### Finding the biaxial strain in the (001) plane that gives TiRh (P4/mmm) a chosen density of states near the Fermi level

At which biaxial strain in the (001) plane does the density of states near the Fermi level of TiRh (P4/mmm) reach 1.254 states/eV per atom, within 0.008 states/eV per atom? Calculations with r2SCAN+rVV10 in VASP 6.6.1 answer this. We are restricted to the settings -2, -1, 0, +1 and +2 %, since these are the only ones for which calculations can be run.

The first run, at 0 %, gives 1.148 states/eV per atom.
The value is too low. Since one run alone does not show which way to go, we make a second at -1 %, which gives 1.111 states/eV per atom.
A straight line through the last two runs reaches the target at about +2.9 %. The nearest setting available is +2 %, which gives 1.250 states/eV per atom.
The target of 1.254 states/eV per atom is thus met within the tolerance, and the search ends.